Matching a target band gap within crystals that contain tellurium

Goal: among 15 crystals that contain tellurium, find one whose band gap is 1.85 eV, allowing 0.09 eV either way. We run r2SCAN in GPAW for one candidate at a time.

We start from the volume per atom of the candidates, which earlier calculations have already provided.

| candidate | structure | volume per atom (Å³) |
|---|---|---|
| NaAlCd2Te4 | I-42m | 34.575 |
| ZnCd3Te2S2 | Cmm2 | 28.184 |
| KGaTe2 | I-42d | 36.203 |
| PbTe | rock salt | 34.687 |
| CaTe | P6_3/mmc | 39.958 |
| TaNbTeC | Imm2 | 16.419 |
| ZnCdTe2 | I-42d | 31.436 |
| SrTe | rock salt | 37.642 |
| Y4P2Te3 | P-6m2 | 30.817 |
| Rh3Pb2Te2 | R-3m | 22.080 |
| GeTe2 | rutile | 30.486 |
| LaTe | CsCl type | 30.632 |
| GaCuTe2 | I4/mcm | 24.695 |
| K2TeBrF6 | Fm-3m | 23.881 |
| Pb2TeS | P4/nmm | 30.817 |

In earlier results for crystals that contain tellurium, the crystals with a larger band gap were mostly the ones with a larger volume per atom, so we use the volume per atom to guide the search.

First up is CaTe, with a band gap of 2.36 eV.

Too high, so the next candidate should have a smaller volume per atom. We take KGaTe2 (36.203 Å³) and get 1.85 eV.

This is close enough to the target of 1.85 eV, so the search ends with this crystal after two runs.